### Finding a target effective electron mass among crystals that contain magnesium

Candidates are 11 crystals that contain magnesium. Want effective electron mass at 0.25 mₑ, within 0.01 mₑ. PBE in VASP, one at a time.

Known from earlier runs: the band gap of each candidate. See the table.

```
candidate,structure,band gap (eV)
Mg4SiSnO8,F-43m,3.0
Mg3Sn3Se2S4,P2/c,0.7
SrMgS2,R-3m,2.6
Mg2Ga3InO8,R-3m,2.5
MgTlH3,cubic perovskite,0.9
Mg3ZnSn2O8,Pm,2.3
CaMgTeSe,R3m,1.8
MgIn4CdSe8,F-43m,0.3
MgZnSi2N4,Pc,3.4
MgTa2SnO8,Amm2,2.2
MgZn4GeO6,P3m1,0.6
```

Among crystals that contain magnesium, earlier results link a larger band gap to a larger effective electron mass in most cases. The choice follows this.

Mg2Ga3InO8 first. Result: 0.27 mₑ. Over target, so smaller band gap next. Candidate MgTa2SnO8, band gap 2.2 eV. Result: 1.02 mₑ. Result for MgTa2SnO8 went the wrong way. Band gap alone does not decide it. Continuing. Over target, so smaller band gap next. Candidate MgIn4CdSe8, band gap 0.3 eV. Result: 0.05 mₑ. Linear estimate for band gap: 0.7 eV. Mg3Sn3Se2S4 is closest among those left, with 0.7 eV. Value 0.26 mₑ. That matches the target of 0.25 mₑ. This is the crystal we looked for.